I want to know at which biaxial strain in the (0001) plane the minimum direct gap of HfSnSe4 (P-3m1) reaches 1.020 eV, within 0.008 eV. I answer this with PBE+D3(BJ) calculations in VASP. The available runs cover -1.6, -0.8, 0, +0.8 and +1.6 % and nothing in between.

The run at 0 % comes out at 0.946 eV.

The value is too low. With a single run I cannot tell the direction, so I make a second run at +1.6 %, which gives 1.017 eV. This lies close enough to the target of 1.020 eV, and I stopped after two runs.